Here the biaxial strain in the (001) plane serves as the setting to be tuned. The goal is a strain normal to the plane of 1.0 % for TaAl6Cu2Mo2 (Cm), within 0.2 %, as calculated with PET-OMat-S in UPET. Each calculation must use one of the settings -1.6, -0.8, +0.8 and +1.6 %. Settings outside this list are not available.

The first run, at +1.6 %, gives -1.9 %. It is known that a crystal that is stretched in a plane usually gets thinner across it. With the current value too low, this fixes the side on which the next setting lies. The run at +0.8 % gave -0.9 %. Following a straight line through the two latest results, the target should lie near -0.72 %. The run is made at -0.8 % and yields 0.9 %. This result lies within the tolerance, so the search ends here.